TiNbC2 (P4/mmm): finding the pressure that gives a wanted lattice parameter c

This entry tracks a search for the pressure that brings the lattice parameter c of TiNbC2 (P4/mmm) to 4.406 Å, within 0.001 Å, using revPBE calculations in GPAW. Calculations are available only at the following settings: 0, 1.5, 3 and 4.5 GPa.

The first run, at 0 GPa, gives 4.422 Å. The value so far is too high. Since pressure usually shortens the lattice parameters, the next setting to try is 1.5 GPa, which gives 4.414 Å.

A straight line through the last two runs reaches the target at about 3.0 GPa. The nearest available setting is 3 GPa, which gives 4.406 Å. At 3 GPa the result is 4.406 Å, close enough to 4.406 Å. The search took three runs.

The table below lists every run described above, in the order in which they were made.

| pressure (GPa) | c (Å) |
|---|---|
| 0 | 4.422 |
| 1.5 | 4.414 |
| 3 | 4.406 |